### Determination of the strain along [0001] under uniaxial stress that yields a prescribed mean nearest-neighbour distance in HfTaVC3 (P-3m1)

The strain along [0001] under uniaxial stress at which the mean nearest-neighbour distance of HfTaVC3 (P-3m1) reaches 2.1973 Å, within 0.0005 Å, is sought here by calculations with PBE in GPAW 26.7.0. The settings considered here are restricted to -1.6, -0.8, 0, +0.8 and +1.6 %.

The first run, at −0.8 %, yields 2.1943 Å. It is known that stretching a crystal usually moves its atoms apart. With the current value too low, the calculation was therefore repeated at 0 %, which yielded 2.1970 Å. The result is therefore sufficiently close to the target of 2.1973 Å, and no further runs were needed.